### Matching a wanted maximum atomic spin moment among crystals that contain arsenic

To find a maximum atomic spin moment of 6.726 μB, within 0.100 μB, among 12 crystals that contain arsenic, we calculate the maximum atomic spin moment of single candidates in turn, with PBE in VASP. We start from values of density of states near the Fermi level that were already calculated for every candidate:

```
candidate           DOS within 0.2 eV of the Fermi level (states/eV per atom)
FeMoAs2 (Pmn2_1)                                                        0.587
TiMnAsP (P3m1)                                                          0.691
Mn2SbAsO6 (R3m)                                                         0.148
TiMnBiAs (P3m1)                                                         0.743
InFeAsS (P4/nmm)                                                        0.675
GdYAs2 (R-3m)                                                           0.105
Mn2CuAuAs2 (P-4m2)                                                      0.463
LiMnAs (P4/nmm)                                                         0.475
SrCoNiAs2 (I-4m2)                                                       0.848
Mn3FeAs4 (Pm)                                                           0.642
MnCrAs2 (P-3m1)                                                         0.632
TiAlAs2 (P-4m2)                                                         0.787
```

Among crystals that contain arsenic, a higher density of states near the Fermi level has mostly gone together with a smaller maximum atomic spin moment in earlier results, and this guides our choice.

The search opens with Mn2CuAuAs2. Its maximum atomic spin moment is 3.447 μB.

The result is below the target. We therefore try GdYAs2, with a lower density of states near the Fermi level of 0.105 states/eV per atom, and obtain 6.784 μB.

This is the crystal we were looking for, and the search ends here after two runs.